### Screening crystals that contain tellurium by band gap

Goal: among 11 crystals that contain tellurium, find one whose band gap is 0.7 eV within 0.1 eV. Method: HSE06 calculations in the unnamed code, one candidate after another. Each candidate's volume per atom is known from earlier calculations. The values are:

| candidate | volume per atom (Å³) |
|---|---|
| SnPb4TeSe4 (R3m) | 29.9 |
| BeTe (zinc blende) | 22.3 |
| ZnBeTeSe (P222_1) | 22.7 |
| ZnTe (zinc blende) | 29.0 |
| SnTe (rock salt) | 32.1 |
| SnPbTe2 (P4/mmm) | 33.4 |
| Pb6Te3SeS2 (Pmmm) | 31.3 |
| ZnTe (wurtzite) | 29.0 |
| ZnBeTeSe (Ima2) | 22.7 |
| Sc2GeTe4 (I-4m2) | 28.9 |
| ZnBeTeSe (Pmm2) | 22.7 |

Earlier results for crystals that contain tellurium show that those with a larger volume per atom mostly have a smaller band gap. This rule guides the choice of the next candidate.

The first candidate is ZnBeTeSe (Ima2). Its band gap comes out as 2.4 eV.

The value exceeds the target, so a crystal with a larger volume per atom comes next. For ZnTe (zinc blende), with 29.0 Å³, the result is 2.2 eV.

To lower the result, we choose a larger volume per atom. The candidate SnPbTe2 (33.4 Å³) gives 0.3 eV.

Linear estimate: a volume per atom of about 32.5 Å³. Nearest candidate left: SnTe, with 32.1 Å³. Result: 0.2 eV.

SnTe gives a result further from the target, although the rule of thumb suggested otherwise. Other factors besides the volume per atom play a role. The search continues. To raise the result, we choose a smaller volume per atom. The candidate SnPb4TeSe4 (29.9 Å³) gives 0.6 eV.

This crystal meets the target of 0.7 eV within the tolerance. The search ends here, after five runs.